Searching crystals that contain sulfur for a chosen minimum direct gap

The task is to find, among 9 crystals that contain sulfur, one with a minimum direct gap of 1.47 eV, give or take 0.07 eV. Each candidate is calculated in turn with G0W0@PBE in VASP 6.6.1. The atomic positions and cells come from an earlier relaxation with PBE+D3(BJ).

Each candidate comes with a known mean atomic mass:

| candidate | mean atomic mass (u) |
|---|---|
| TiSnS4 (P-3m1) | 49.14 |
| Al4SeS3 (P3m1) | 35.38 |
| PtSnS4 (P-3m1) | 73.67 |
| GeS2 (P4_2/nmc) | 45.58 |
| Ga4SeS3 (P3m1) | 56.76 |
| WSeS (P6_3mc) | 98.29 |
| W3MoS8 (Pmm2) | 75.33 |
| AlPS4 (P-42c) | 31.03 |
| ZrHfSe2S2 (Cm) | 81.96 |

The choice of candidates draws on a trend seen in crystals that contain sulfur. There, a higher mean atomic mass mostly goes with a smaller minimum direct gap.

1. The first calculation is for Al4SeS3. It yields 3.32 eV.
2. This is above the target. A candidate with a higher mean atomic mass should help, and W3MoS8 has one, at 75.33 u. Its result is 1.89 eV.
3. Following a straight line through the last two points leads to a mean atomic mass of about 87.06 u. Among the remaining crystals, ZrHfSe2S2 is closest, at 81.96 u. It yields 1.17 eV.

The search ends here without a match. Judging by the results so far and the rule that guided the search, the wanted crystal should have a mean atomic mass between 75.33 u and 81.96 u. None of the untried candidates falls in that range. The closest result came from ZrHfSe2S2, with 1.17 eV.